The aim is to determine the biaxial strain in the (0001) plane for which BN (P-6m2) attains a volume per atom of 8.265 Å³, within a tolerance of 0.020 Å³. The calculations are carried out in SIESTA with LDA. Calculations are available only at the following settings: -0.8, 0, +0.8 and +1.6 %.

The initial setting is +1.6 %, and the corresponding result is 8.734 Å³. So far the result is too high. It is known that stretching a crystal usually gives it more volume. The search therefore moves to +0.8 %, which yields 8.576 Å³. The straight line defined by the last two runs meets the target at approximately -0.77 %. The next run is therefore made at -0.8 %, the nearest available setting, giving 8.276 Å³. The result is within the tolerance, so no further run is needed. In total, three runs were made.